Searching over the biaxial strain in the (0001) plane for a target volume per atom in Ta2NbN3 (P-6)

This section shows how the biaxial strain in the (0001) plane needed for a volume per atom of 11.540 Å³ in Ta2NbN3 (P-6) can be found by calculation. We accept a deviation of 0.020 Å³ and use SevenNet-l3i5 in SevenNet 0.13.0. In the present case, a calculation can be run at -1, -0.5, 0, +0.5 and +1 % only.

Our starting point is 0 %, which gives 11.716 Å³. Our result is too high, and we use what is known to decide the next step. As stretching a crystal usually gives it more volume, the appropriate setting is −1 %. With it we obtain 11.547 Å³. Since this value is close enough to the target of 11.540 Å³, the search is complete. It took two runs.